### Strain along [0001] under uniaxial stress as a control on the minimum direct gap of Zn4SeS3 (P3m1)

Calculations with LDA in VASP 6.6.1 are used to determine the strain along [0001] under uniaxial stress at which Zn4SeS3 (P3m1) has a minimum direct gap of 1.52 eV, to within 0.01 eV. No settings other than -1, 0, +1 and +2 % were considered in the runs.

The search opens with a run at 0 %, which gives 1.59 eV. The value lies above the target. Since one run alone cannot show the direction, we try +2 % next and obtain 1.44 eV. A straight line through the last two runs reaches the target at about +0.9 %. The nearest available setting is +1 %, which gives 1.52 eV. With 1.52 eV at +1 %, the target is met, and the search is complete after three runs.